Using GPAW 26.7.0 with PBE, we search for the pressure that gives ScHf5 (P-62m) a volume per atom of 22.50 Å³, accepting any result within 0.04 Å³ of this value. Within the present set of calculations, the setting can take only the values 0, 1, 2, 3 and 4 GPa, and values in between are not accessible.

The first run, at 0 GPa, gives 22.70 Å³. As the current result is too high and pressure lowers the volume per atom, the search continues on the side this indicates, with 1 GPa. That run gives 22.47 Å³. That is close enough to the target, so the search stops at this point, having taken two runs.